The aim here is to find the strain along [001] under uniaxial stress at which PtS (P4_2/mmc) has a band gap of 0.549 eV, to within 0.020 eV. The runs were done with r2SCAN in GPAW. Calculations are available only at the following settings: -1.5, 0, +1.5 and +3 %.

The search begins at -1.5 %, which gives 0.789 eV. The first run sat at one end of the available settings and its value came out too high. That leaves only the settings on one side, so the next run uses 0 %, which gives 0.694 eV. The last step went the right way but not far enough, so the next run is at +3 %, further on. It gives 0.476 eV. A straight-line estimate through the last two runs lands at about +2.0 %. Since +1.5 % is the nearest available setting, that was run next, giving 0.589 eV. Neither +1.5 % nor +3 % gives a result within the tolerance, although these two neighbours enclose the target of 0.549 eV. A straight line between their results reaches the target near +2.0 %. The best available setting is +1.5 %, which gives 0.589 eV.